The question for IrWO4 (Cmmm) is at which strain along [010] under uniaxial stress its mean nearest-neighbour distance reaches 1.9494 Å, within 0.0006 Å. I am answering it with LDA calculations in Quantum ESPRESSO. My runs are restricted to -2.4, -1.6, -0.8 and 0 %.

My first calculation was at 0 %. The result is 1.9534 Å.

The value so far was too high. Since stretching a crystal usually moves its atoms apart, I moved to -1.6 %, on the side this points to, and obtained 1.9450 Å.

On a linear estimate through the last two runs, the target lies at about -0.76 %. I used -0.8 %, the nearest available, and obtained 1.9490 Å.

With that, the target of 1.9494 Å is met within the tolerance, after three runs in total.